### Pressure and the change in volume per atom of Co2Cu (I4/mcm)

The aim was to find the pressure at which the change in volume per atom of Co2Cu (I4/mcm) reached -3.36 %, within 0.20 %. Each run was a PET-OMat-S calculation in UPET 0.3.1. The calculations could be set up only at the following settings: 3, 6, 9 and 12 GPa.

The search began at 12 GPa, which gave -6.24 %. Because the first run had already used an extreme setting and its value was too low, the search could only move in one direction. The next run used 6 GPa, which gave -3.42 %. That value was close enough to -3.36 %, and the search stopped there, having taken two runs.